Density of Si7Sn (R3) as a function of biaxial strain in the (11-20) plane

At which biaxial strain in the (11-20) plane does Si7Sn (R3) attain a density of 3.62 g/cm³, to within 0.01 g/cm³? This was determined from PBEsol calculations performed with VASP 6.6.1. Calculations are available only at the following settings: -4.5, -3, -1.5 and 0 %.

At 0 %, the calculation gives 3.41 g/cm³. It is known that stretching a crystal usually lowers its density. As the value so far was too low, the search moved to -3 %, where the result was 3.56 g/cm³.

The straight line through the last two points meets the target at roughly -4.2 %. We therefore ran -4.5 %, the nearest available setting, and obtained 3.62 g/cm³. This agrees with the target of 3.62 g/cm³ within the tolerance, and the search ends after three runs.

The calculations described above are listed in the following table in the order in which they were performed.

```
strain (%),density (g/cm³)
0,3.41
-3,3.56
-4.5,3.62
```